**Adjusting the pressure to reach a target density in Cu2WSe2S2 (Fmm2)**

The question was at which pressure the density of Cu2WSe2S2 (Fmm2) comes to 6.37 g/cm³, within 0.04 g/cm³. I answered it by calculations with MACE-MPA-0+D3(BJ) in MACE. Please keep in mind that the runs are restricted to 0, 2, 4 and 6 GPa.

The starting point was 0 GPa, where the result was 5.73 g/cm³. It is known that pressure raises the density. As the value was too low, the next run used 4 GPa, and the result was 6.36 g/cm³. As this is within the tolerance, no further runs were needed. The search took two runs in total.